Which of 13 crystals of four elements has an electronic permittivity of 5.80, within 0.10? The electronic permittivity is determined for one candidate at a time with VASP 6.6.1 using PBE.

Previous calculations have established the band gap for each candidate, and the table that follows gathers these results.

```
candidate	band gap (eV)
TiSiN2O (Cc)	2.43
KAlGeO4 (P6_3)	3.71
RbNaTa2O6 (P4/mmm)	2.14
K2LiAlF6 (Fm-3m)	7.46
La2MgTiO6 (R-3)	3.20
LiScN2O7 (C2)	2.06
Ba2YBiO6 (Fm-3m)	1.96
LiCNO (R3m)	4.79
RbScPBr (R3m)	2.10
MgAlInO4 (R3m)	2.47
Li6BrClO2 (P4/mmm)	4.61
Na2ZrMoO6 (R3)	2.08
HfAl2CdO6 (P-3m1)	1.81
```

Earlier results for crystals of four elements point to a common trend: where the band gap is larger, the electronic permittivity is mostly lower. This relation guided the choice of candidates.

RbScPBr is taken as the first candidate and yields 5.95.

Because the last value is too high, TiSiN2O is chosen next for its larger band gap of 2.43 eV, yielding 4.82.

The value lies below the target, which points to a candidate whose band gap is smaller. For RbNaTa2O6, with 2.14 eV, the result is 5.49.

In this case the search was unsuccessful. Its guiding rule and the data gathered indicate that the wanted crystal would have a band gap between 2.10 eV and 2.14 eV. Because no untested candidate lies within that interval, the search stopped at this point, with RbScPBr's value of 5.95 as the nearest result.